For MgZnO2 (P-6m2), the task is to tune the share of O replaced by Se until the lattice parameter a is 3.562 Å, within 0.040 Å. Each setting is calculated with PBEsol in VASP. The calculations can be done at 0, 16.7, 66.7, 83.3 and 100 % and at no other settings.

A first run at 66.7 % yields 4.206 Å.

This is too high. A single run says nothing about which way the value moves, so we tried 100 % as well and got 4.354 Å.

That moved away from the target, so we turned around and ran 0 %, which gives 3.475 Å.

A straight line through the last two runs reaches the target at about 10 %. The nearest setting available is 16.7 %, and it gives 3.652 Å.

No available setting meets the tolerance. The neighbours 0 % and 16.7 % bracket the target of 3.562 Å, yet both miss it. Of the two, 0 % comes closest with 3.475 Å, and interpolating linearly between them puts the target near 8 %.